Reaching a wanted volume per atom in B2PN (Cm): a scan of the share of P replaced by As

Calculations with PBEsol in VASP are used to find the share of P replaced by As at which B2PN (Cm) has a volume per atom of 9.5 Å³, to within 0.1 Å³. The choice is limited to 0, 33.3, 66.7 and 100 %, because runs were possible only at these settings.

A first run at 33.3 % results in 8.8 Å³.

The value is too low. Since a single run does not show the direction, a second run follows at 66.7 %, giving 9.1 Å³.

This moved toward the target without reaching it, so we go further to 100 %, which gives 9.5 Å³.

The difference from the target is within the tolerance, and the search was complete after three runs.